### Tuning of the ionisation energy of Ga2InAs3 (Imm2) by thickness of a film with (100) faces

At which thickness of a film with (100) faces does the ionisation energy of Ga2InAs3 (Imm2) come to 5.18 eV, within 0.01 eV? This is answered by PBEsol calculations carried out in the unnamed code. Runs are restricted to 4.1, 6.1, 8.2 and 10.2 Å, and no other settings can be used.

The first run, at 10.2 Å, gives 4.90 eV. The opening run at the outermost setting gave too low a value. The search was accordingly continued on the only side left, with 8.2 Å, for which 4.95 eV was obtained. The last step went the right way but not far enough, so 4.1 Å is tried next. It gives 5.18 eV. This is within the tolerance, and the search ends.

A complete list of the runs, in chronological order, is given below.

\begin{tabular}{lr}
\hline
thickness (Å) & ionisation energy (eV) \\
\hline
10.2 & 4.90 \\
8.2 & 4.95 \\
4.1 & 5.18 \\
\hline
\end{tabular}